# The formation energy of crystals that contain zirconium: a search for a target value

The question is this. Which of 9 crystals that contain zirconium has a formation energy of -1.73 eV/atom, within 0.06 eV/atom? The formation energy is calculated for one candidate at a time, with PET-MAD-S 1.6 in UPET 0.3.1.

Each candidate's volume per atom is available from earlier calculations. These values appear in the table that follows.

```
candidate   structure  volume per atom (Å³)
Zr2NbC3          Immm                  12.4
BaLu2Zr         P-6m2                  30.7
Zr3VRu3Si2      P-62m                  16.2
Zr2SnN4          Imma                  13.4
ZrHfNb2Si4       Pmmm                  16.9
ZrHfW2Mo2        Imm2                  18.2
Zr4CdGeC2       P-6m2                  17.5
Zr2TiNbN4        Cmmm                  11.2
ZrHfN2           C2/m                  11.8
```

Among crystals that contain zirconium, a larger volume per atom mostly goes with a higher formation energy. We use this to guide the search. The search starts with ZrHfNb2Si4, which gives -0.38 eV/atom. The result lies above the target. We therefore turn to a crystal with a smaller volume per atom: Zr2TiNbN4, at 11.2 Å³. Its value is -1.72 eV/atom. This crystal meets the requirement, and the search ends.